### Matching a wanted density within a set of crystals of space group P4/mmm

The aim is to find, among 11 crystals of space group P4/mmm, a crystal whose density is 8.450 g/cm³ to within 0.300 g/cm³. Candidates are calculated one after another using PBEsol in VASP 6.6.1.

Each candidate is listed below together with its known mean atomic mass.

| candidate | mean atomic mass (u) |
|---|---|
| MnAl2 | 36.3 |
| CuGeTeSe | 85.7 |
| Mn6Zn2SeC | 55.1 |
| Fe2Ni3Pt | 80.5 |
| K2TiWO6 | 40.6 |
| Ga2Ir | 110.6 |
| Al4CuRh | 45.7 |
| YMgNO | 35.8 |
| K4HF3 | 26.8 |
| CoNi3Si8 | 38.3 |
| KLaSn2O6 | 51.1 |

In earlier results for crystals of space group P4/mmm, the mean atomic mass and the density mostly rise together, so that a higher mean atomic mass tends to accompany a higher density. This informs the choice of candidate. The first candidate is CoNi3Si8, with a density of 4.965 g/cm³. The last value being too low, Fe2Ni3Pt follows, with a higher mean atomic mass of 80.5 u. It returns 11.529 g/cm³. On a linear estimate from the last two results, a mean atomic mass of roughly 60.7 u is required. The nearest remaining candidate is Mn6Zn2SeC, at 55.1 u, which yields 6.756 g/cm³. Result: no crystal found. Judging by the results so far and the rule that guided the search, the mean atomic mass of the sought crystal is expected to lie between 55.1 u and 80.5 u. No untried candidate lies in this interval. The closest result was 6.756 g/cm³, for Mn6Zn2SeC.